**Which of the crystals of three elements reaches a target maximum zone-centre phonon frequency without LO shift**

To identify which of 12 crystals of three elements has a maximum zone-centre phonon frequency without LO shift of 262 cm⁻¹ within 20 cm⁻¹, we calculate the candidates one at a time with PBEsol in VASP.

The following table gives the volume per atom of each candidate as obtained in earlier calculations.

\begin{tabular}{lrr}
\hline
candidate & structure & volume per atom (Å³) \\
\hline
Li4NF & R-3m & 9.9 \\
Al2CoNi & P4/mmm & 11.5 \\
TaSbO4 & Cmmm & 13.4 \\
Sc3InO & Pm-3m & 17.0 \\
MgZn2O3 & R3 & 11.9 \\
TaAu3S4 & P-43m & 25.2 \\
InAlN2 & P4/mmm & 10.7 \\
K2BrCl & R-3m & 32.8 \\
AuSbSe2 & P3m1 & 28.5 \\
Al3InP4 & I-42m & 21.5 \\
KAlO2 & Fd-3m & 16.1 \\
Ca3PCl3 & Pm-3m & 25.4 \\
\hline
\end{tabular}

For crystals of three elements, earlier results link a larger volume per atom to a lower maximum zone-centre phonon frequency without LO shift in most cases, which directs the search.

The search begins with InAlN2, which yields 629 cm⁻¹. Since the result is too high, the next candidate has a larger volume per atom. For Al3InP4 (21.5 Å³), we obtain 443 cm⁻¹. The straight line through the last two results meets the target at a volume per atom of about 32.0 Å³, so K2BrCl, with 32.8 Å³, comes next. It gives 148 cm⁻¹. The last two results place the target at a volume per atom of about 28.4 Å³ on a straight line. Nearest among the remaining crystals is AuSbSe2 (28.5 Å³), which gave 203 cm⁻¹. A linear estimate from the last two points suggests a volume per atom near 23.9 Å³. The closest remaining candidate is TaAu3S4, at 25.2 Å³, giving 379 cm⁻¹. A linear estimate from the last two points suggests a volume per atom near 27.4 Å³. The closest remaining candidate is Ca3PCl3, at 25.4 Å³, giving 276 cm⁻¹. The calculation for Ca3PCl3 gives 276 cm⁻¹, which meets the target.